# Searching crystals of space group R3m for a target volume per atom

Among 10 crystals of space group R3m, we look for a volume per atom of 19.08 Å³ within 0.70 Å³. Candidates are run one after another with optB88-vdW in SIESTA. For guidance, the known mean atomic mass of every candidate is listed here.

```
candidate    mean atomic mass (u)
AlSe                         53.0
ZnHg6Te6Se                  151.0
WMoS4                        68.0
LiInH2F2                     27.0
AlBiSb2Te6                  124.5
InSe                         96.9
Cu5Se2S3                     57.2
MgCdTe2                      98.0
GaSe                         74.3
Ga2In2SbAs3                  89.5
```

Guiding the search is a trend seen earlier in crystals of space group R3m, whose members with a higher mean atomic mass mostly show a larger volume per atom. We start with AlBiSb2Te6, which gives 33.30 Å³. Too high. Moving to a lower mean atomic mass, we try Cu5Se2S3 (57.2 u) and get 19.40 Å³. This crystal is the one sought, so the search ends after two runs.